Finding the biaxial strain in the (11-20) plane that gives VGa3O7 (R3m) the wanted minimum optical phonon frequency

We look for the biaxial strain in the (11-20) plane that gives VGa3O7 (R3m) a minimum optical phonon frequency of 41.02 cm⁻¹, within 0.80 cm⁻¹. Each run is an r2SCAN calculation in the unnamed plane-wave code. Pick the setting from this list: -1, 0, +1 and +2 %. Other values cannot be run.

The first run is at 0 %. It gives 36.96 cm⁻¹. This falls short of the target. One point is not enough to choose a direction. At +1 % we get 41.07 cm⁻¹. That meets the target of 41.02 cm⁻¹. No more runs are needed.